Among 17 films that contain gallium, we want the one whose electron affinity lies within 0.05 eV of 4.30 eV. We calculate the electron affinity for one candidate at a time with HSE03, using VASP. Keep in mind that the geometries come from an earlier relaxation with PBEsol. The table below lists the band gap of each candidate, taken from earlier calculations.

```
candidate               crystal structure                    film  band gap (eV)
AlGaInP3(11-20)                      P3m1                   7.9 Å          1.822
AlGa3Sb4(010)                          Cm                  10.8 Å          0.893
GaCu2BSe4(100)                        I-4                  10.8 Å          0.717
Ga3As2P(100)                         Imm2                   3.9 Å          2.162
Al2Ga2In2Sb3As3(10-10)                  –  7 Å, Sb at the surface          0.624
Al4GaP5(11-20)                        R3m                   3.9 Å          2.700
AlGaInBiSb4(100)                      I-4                  12.8 Å          0.862
Al2Ga2In2As3P3(10-10)                   –   7 Å, P at the surface          1.759
GaInSb2(11-20)                       P3m1                   8.9 Å          1.327
Al2GaSb2As(100)                      Imm2                   8.5 Å          1.304
GaIn2As3(100)                       I-4m2                   4.2 Å          1.680
GaIn2AsP2(11-20)                     P3m1                   8.2 Å          1.665
Al2GaP2N(11-20)                      P3m1                   5.5 Å          1.285
AlGaInAs3(10-10)                        –  7 Å, As at the surface          1.440
GaAs(110)                     zinc blende                   6.0 Å          0.602
GaInAs2(11-20)                        R3m                  10.4 Å          1.203
AlGaCu2O4(10-10)                    P-3m1                  12.6 Å          2.104
```

In earlier results for films that contain gallium, candidates with a larger band gap mostly showed a smaller electron affinity. That trend guides the selection here.

Run 1: Al4GaP5(11-20), giving 3.62 eV. Since the value is too low, the next choice is AlGaInP3(11-20), whose band gap of 1.822 eV is smaller. It yields 3.97 eV. According to a straight line through the two most recent results, the target corresponds to a band gap of about 0.994 eV. The candidate closest to this value is AlGa3Sb4(010), with 0.893 eV, and it produces 3.99 eV. To bring the value up toward the target, we try a smaller band gap. GaAs(110), at 0.602 eV, gives 4.68 eV. A straight line through the last two results suggests a band gap near 0.762 eV. GaCu2BSe4(100), at 0.717 eV, is the nearest remaining candidate and yields 4.99 eV. The result for GaCu2BSe4(100) moved away from the target, against the rule of thumb, so band gap is not all that counts. The search continues. Since the value is too high, the next choice is AlGaInBiSb4(100), whose band gap of 0.862 eV is larger. It yields 4.32 eV. This crystal falls within the tolerance of the target, so the search ends with it.